Tuning the maximum zone-centre phonon frequency without LO shift of FeNi (P4/mmm) by pressure

The aim is to find the pressure at which the maximum zone-centre phonon frequency without LO shift of FeNi (P4/mmm) reaches 580 cm⁻¹, within 3 cm⁻¹. Calculations with EAM in LAMMPS 22 Jul 2025 answer this. Only the settings 0, 5, 10 and 15 GPa were available for the runs.

The starting point is 10 GPa. It gives 560 cm⁻¹.

The result is below the target. With only one point, the direction is unknown. A run at 15 GPa gives 579 cm⁻¹.

This is close enough to the target value of 580 cm⁻¹. The search therefore ends.